Search over biaxial strain in the (001) plane for a set density of states near the Fermi level of NbCrN (P4/nmm)

The question is which biaxial strain in the (001) plane brings the density of states near the Fermi level of NbCrN (P4/nmm) to 0.458 states/eV per atom, within 0.005 states/eV per atom. Calculations with PBE in VASP answer it. The set of possible settings is limited to -1.2, 0, +1.2 and +2.4 %.

Starting at 0 % yields 0.386 states/eV per atom.
Too low. A probe at +2.4 % is needed to find the direction. It yields 0.456 states/eV per atom.
The result lies within the tolerance. No further runs are needed.